## Adjusting biaxial strain in the (0001) plane to reach a chosen volume per atom in Hf3Te4 (R-3m)

This search looks for the biaxial strain in the (0001) plane at which Hf3Te4 (R-3m) reaches a volume per atom of 27.452 Å³, within 0.060 Å³. I ran the calculations with PBE+D3(BJ) in VASP 6.6.1. My runs are restricted to a fixed set of settings, namely -1.5, -0.75, 0, +0.75 and +1.5 %.

The first run, at 0 %, gave 26.843 Å³.

At this point the result is too low. I know that stretching a crystal usually gives it more volume, so the next setting to try is +0.75 %. It gave 27.161 Å³.

The linear estimate from the two latest runs is +1.44 %. Taking the nearest setting, +1.5 %, I obtained 27.483 Å³.

The result lies within the tolerance of the target, so no further runs are needed.